To find which of 9 crystals of space group I4/mmm that contain nitrogen reaches a shear modulus of 81 GPa within 2 GPa, calculations with MACE-MPA-0 in MACE are made candidate by candidate.

The formation energy of each candidate is known from earlier calculations and is listed below.

```
candidate   formation energy (eV/atom)
Hf2W3N5                        −0.7258
Zr2CrN3                        −1.2686
Hf2CrCN2                       −1.2001
Zr2Hf3N5                       −1.7875
Ti3Mo2N5                       −1.1681
Nb2MoCN2                       −0.6027
Ti4NbN5                        −1.6136
Hf2MoN3                        −1.3172
Sc2Al2As3N                     −0.7933
```

For crystals of space group I4/mmm that contain nitrogen, earlier results indicate that the shear modulus is mostly lower where the formation energy is higher. The search uses this as a guide. The first candidate is Zr2CrN3, and its shear modulus comes out as 107 GPa. With the result above the target, Hf2W3N5 is chosen for its higher formation energy of −0.7258 eV/atom. It gives 79 GPa. Since this is within the tolerance of the target value, this crystal is the one that was looked for, found after two runs.